Calculations with PET-OMat-S in UPET are used to find out which pressure brings the density of Ge4SnTe5 (I4/mmm) to 6.427 g/cm³, to within 0.040 g/cm³. It should be kept in mind that runs are possible only at 0, 2, 4 and 6 GPa.

At 0 GPa, the first calculation gives 6.131 g/cm³.

Because pressure raises the density, and the value at this point is too low, it makes sense to move to 4 GPa. This run gave 6.651 g/cm³.

Drawing a straight line through the last two results puts the target at about 2.3 GPa. The closest available setting is 2 GPa, and there the value is 6.413 g/cm³.

With this value inside the tolerance, the search is finished.